This search covers 13 crystals of space group C2/m that contain oxygen. The target is a density of 4.25 g/cm³, with a tolerance of 0.20 g/cm³, and I calculate the candidates singly with PBEsol in VASP.

Here is the mean atomic mass of every candidate, known in advance.

```
candidate   mean atomic mass (u)
SrCa3O4                       34
Hf5As5O2                     108
In2Ge2O7                      44
Al2AgAuO4                     53
TlCu7O4                       59
TiRuSb2O6                     49
Y2Ta2O9                       53
Zn2As2O7                      36
LaInAu2O4                     89
CaZnO2                        34
Cu7AgO4                       51
Li3GaIn2O6                    35
BaSnP2O8                      37
```

To choose the next candidate, I relied on earlier results for crystals of space group C2/m that contain oxygen: in these, a higher mean atomic mass mostly comes with a higher density. First I calculated Hf5As5O2, and the density is 10.75 g/cm³. The value is above the target. I therefore chose SrCa3O4, with its lower mean atomic mass of 34 u, and got 3.91 g/cm³. Drawing a straight line through the two latest results suggests a mean atomic mass of roughly 38 u. The closest remaining crystal is BaSnP2O8, at 37 u, which yields 4.34 g/cm³. I therefore ended the search here, since this is the crystal I set out to find.